The aim here is to find the pressure at which Co4Ni3Cu (Pmmm) has a lattice parameter a of 3.390 Å, give or take 0.001 Å. Each run uses LDA in the unnamed plane-wave code. Runs can be done only at 0, 2, 4 and 6 GPa, and at no other settings.

The search opens with a run at 0 GPa. The result is 3.399 Å. So far the result is too high, and pressure usually shortens the lattice parameters. That points to 4 GPa, and the run there gives 3.382 Å.

A straight line through the last two runs reaches the target at about 2.1 GPa. The nearest available setting is 2 GPa, which gives 3.391 Å. Close enough to 3.390 Å, so no further runs are needed.